**Finding a crystal with a given formation energy among crystals that contain sulfur**

In this example we search among 11 crystals that contain sulfur. The goal is a formation energy of −0.4790 eV/atom, within 0.0300 eV/atom. We run PBEsol calculations in VASP, one candidate after another.

The mean atomic mass does not need to be calculated. The table below gives it for every candidate.

| candidate | mean atomic mass (u) |
|---|---|
| Mg3CdSeS3 (Amm2) | 45.1 |
| Na2Cd3SeS3 (R3m) | 62.0 |
| Zn5Te2S3 (R3m) | 67.8 |
| GaCd2AgSe2S2 (Fmm2) | 78.1 |
| Zn2AlAgS2O2 (Fmm2) | 45.2 |
| BeCd5SeS5 (Cm) | 67.5 |
| Sn4TeSeS2 (Pm) | 93.2 |
| Li4SiCS6 (C2) | 21.7 |
| Cd3Pb9Te6SeS5 (Cm) | 133.6 |
| Zr2ZnPbS6 (Pmm2) | 64.7 |
| Ni3SeS (R32) | 57.4 |

Here is a useful pattern from earlier results. Among crystals that contain sulfur, the formation energy is mostly higher when the mean atomic mass is higher. This guides the search.

First we calculate Na2Cd3SeS3. The result is −0.6943 eV/atom.

The target is higher than this. We move to a crystal with a higher mean atomic mass. That is GaCd2AgSe2S2, at 78.1 u. The result is −0.5211 eV/atom.

A linear estimate from the last two results places the target near a mean atomic mass of 82.0 u. The closest remaining candidate is Sn4TeSeS2, at 93.2 u, giving −0.3940 eV/atom.

After three runs, the search has not found the crystal it was looking for. The search rule and the results so far both point to a mean atomic mass between 78.1 u and 93.2 u. We checked the remaining candidates against this range. None of them falls inside it. For comparison, the closest result was −0.5211 eV/atom, for GaCd2AgSe2S2.